This memo reports a search among 16 crystals that contain arsenic for one with a band gap of 0.63 eV, to within 0.05 eV. Candidates are calculated one after another with rSCAN using GPAW. Relaxation of the crystal structures had been carried out with r2SCAN beforehand. For guidance, the table gives the already known mean atomic mass of every candidate.

```
candidate            mean atomic mass (u)
AlIn3As2P2 (C2)                     72.90
Al2BAs3 (P3m1)                      48.26
In2AsP (R3m)                        83.88
In2BiAs (P-4m2)                    128.39
Al3GaSb2As2 (Cmm2)                  68.00
AlIn3Sb2As2 (C2)                    95.60
Al2BAsP2 (P3m1)                     33.61
In2SbAs (P3m1)                     106.58
Ag3AsO3 (R3c)                       63.79
KSnAs (P6_3mc)                      77.58
GaAs (zinc blende)                  72.32
BaRh2As2 (I4/mmm)                   98.60
Ga2AsP (Cm)                         61.34
GaInAs2 (P4/mmm)                    83.60
Al4Cu2AsPSe4 (C222)                 54.73
Ga2In4As5P (Cm)                     83.69
```

Among crystals that contain arsenic, a higher mean atomic mass has mostly gone with a smaller band gap in earlier results, and the search uses this as a guide.

Run 1: Al2BAsP2, with 0.86 eV. Too high. Moving to a higher mean atomic mass, the next candidate is Al2BAs3 (48.26 u), which gives 0.69 eV. On a linear estimate, the target corresponds to a mean atomic mass of about 53.43 u. Running Al4Cu2AsPSe4, the closest remaining candidate at 54.73 u, gives 1.21 eV. Al4Cu2AsPSe4 goes against the rule of thumb, showing that mean atomic mass does not fully determine the result. Further candidates follow. Next, KSnAs, picked for its higher mean atomic mass of 77.58 u because the last value was too high. It returns 0.63 eV. The crystal meets the requirement, so no further candidates are checked. Total: four runs.